The search described here concerns the biaxial strain in the (001) plane at which the volume per atom of NbAlO4 (Cmmm) attains 11.049 Å³, allowing a deviation of 0.020 Å³. It relies on calculations with PET-OMat-S, run in UPET 0.3.1. The set of permitted settings comprises -1, 0, +1 and +2 % and nothing beyond these.

The starting point is 0 %, which gives 10.719 Å³. The result so far is too low. The relation that stretching a crystal usually gives it more volume determines the side on which the search continues, and the calculation at +2 % yields 11.042 Å³. This agrees with the target within the tolerance, so no further calculation is required.